**Selecting among crystals that contain tungsten by density**

We screened 14 crystals that contain tungsten for a density of 5.704 g/cm³, within 0.400 g/cm³, by calculating one candidate at a time with PBE in SIESTA.

The previously known mean atomic mass of the candidates is tabulated below.

```
candidate,mean atomic mass (u)
NbCrWSi6 (I4mm),55.3
TiWC (R3m),81.2
WN (P6_3/mmc),98.9
HfWO4 (Cmmm),71.1
WSe3 (ReO3 type),105.2
W2MoS6O3 (Cmmm),58.7
TaW (Ama2),182.4
WP (WC type),107.4
NbWCN (Pmm2),75.7
TaWMoP3 (Amm2),92.3
ZrWMo2N4 (P2/m),65.4
K2ZrWO6 (P4/mmm),44.9
WSiC2 (P3m1),59.0
TaNbW2 (Pmmm),160.4
```

For crystals that contain tungsten, earlier results indicated that the density was mostly higher when the mean atomic mass was higher. The choice of candidates followed this trend.

The first candidate was HfWO4, with a calculated density of 9.655 g/cm³.

As the result was too high, K2ZrWO6 followed, with a lower mean atomic mass of 44.9 u. It gave 5.478 g/cm³.

The search among crystals ended here, as this candidate matched the target within the tolerance.